Which of 12 crystals of space group P2 has a band gap of 1.08 eV, within 0.10 eV? The band gap is calculated for one candidate at a time with PBEsol in VASP 6.6.1.

Before the search starts, the mean nearest-neighbour distance of the candidates is already available from earlier calculations. The values are collected here.

| candidate | mean nearest-neighbour distance (Å) |
|---|---|
| HfTi2VO8 | 1.92 |
| TiGe3O8 | 1.87 |
| Ca2Ag3AuSi2S8 | 2.30 |
| MgZnW2O8 | 1.88 |
| Zn2SeS | 2.38 |
| AgAuSn6Bi2 | 2.87 |
| ScTa2AlO8 | 1.93 |
| Al8As5P3 | 2.41 |
| NiCu2Ag | 2.58 |
| HfGe2SnO8 | 1.92 |
| ZrSiGeO6 | 1.70 |
| Zr2TiVSi8 | 2.53 |

Earlier results for crystals of space group P2 show that those with a larger mean nearest-neighbour distance mostly have a smaller band gap. This guides the choice of the next candidate. Candidate 1 is HfGe2SnO8, giving 2.31 eV. Because the last result exceeds the target, Ca2Ag3AuSi2S8 is taken next for its larger mean nearest-neighbour distance of 2.30 Å. Its result is 1.10 eV. The result matches the target of 1.08 eV within the tolerance, and this crystal is the one sought. The search ends after two runs.